Using PET-OMat-S in UPET 0.3.1, we look for the biaxial strain in the (010) plane that gives Si3Ge3N8 (Pm) a density of 4.158 g/cm³, within 0.010 g/cm³. Only a discrete set of settings can be examined here, namely -2, -1, 0, +1 and +2 %.

A first calculation at -2 % yields 4.360 g/cm³.

It helps here to recall that stretching a crystal usually lowers its density. The value obtained so far is too high, so the next run uses 0 %, on the side this indicates, and yields 4.226 g/cm³.

The last two runs, joined by a straight line, point to roughly +1.0 %. At +1 %, the nearest available setting, the result is 4.160 g/cm³.

The result meets the target of 4.158 g/cm³ within the tolerance, which ends the search after three runs.

For reference, the runs are gathered below in the sequence in which they were performed.

\begin{tabular}{lr}
\hline
strain (\%) & density (g/cm³) \\
\hline
-2 & 4.360 \\
0 & 4.226 \\
1 & 4.160 \\
\hline
\end{tabular}